This search looks for the pressure that brings the lattice parameter b of SnSiO4 (Pmma) to 5.60 Å, with a tolerance of 0.01 Å, using PBE calculations run in VASP 6.6.1. The available settings for this search are 0, 1.5, 3, 4.5 and 6 GPa, so the answer has to be taken from these alone.

We begin at 0 GPa, which yields 5.75 Å. Because pressure usually shortens the lattice parameters, a result that is too high tells us which side of the range to try next. We therefore choose 1.5 GPa and obtain 5.72 Å.

From a straight line through the latest two values, the target falls at roughly 7.5 GPa. Running the nearest setting, 6 GPa, gives 5.61 Å. This is within the tolerance, and the search ends with three runs in total.